**How I found the strain along [001] under uniaxial stress for a chosen mean nearest-neighbour distance in Sc2PbS4 (Pnma)**

At what strain along [001] under uniaxial stress does Sc2PbS4 (Pnma) reach a mean nearest-neighbour distance of 2.6532 Å, within 0.0005 Å? I worked it out with PBE calculations in Quantum ESPRESSO. I can only run the calculations at 0, +1, +2 and +3 %, so the answer has to come from one of those settings.

I started at 0 % and got 2.6426 Å. The result so far is too low, and stretching a crystal usually moves its atoms apart. That points to +1 %, and the run there gave 2.6473 Å. Linearly, the last two runs point to about +2.3 %. I used +2 %, the nearest available setting, which comes out at 2.6519 Å. The last step helped but wasn't enough, so I went further to +3 %, which comes out at 2.6531 Å. That falls inside the tolerance, and the search took four runs in total.